Locating the biaxial strain in the (001) plane that gives Cu3Pd (Cu3Au type) a chosen volume per atom

This brief seeks the biaxial strain in the (001) plane that brings the volume per atom of Cu3Pd (Cu3Au type) to 11.816 Å³ within 0.020 Å³, using PBEsol in VASP. No settings other than -4.5, -3, -1.5 and 0 % are available for calculation.

At -1.5 %, the first result is 12.092 Å³. So far the value is too high. It is known that stretching a crystal usually gives it more volume. Accordingly, -3 % is tried next and gives 11.948 Å³. By a linear estimate the target lies at about -4.4 %. The nearest setting is -4.5 %, and it returns 11.805 Å³. That meets the target of 11.816 Å³ within the tolerance, and the search stops after three runs.

The table below gives every run, in chronological order.

| strain (%) | volume per atom (Å³) |
|---|---|
| -1.5 | 12.092 |
| -3 | 11.948 |
| -4.5 | 11.805 |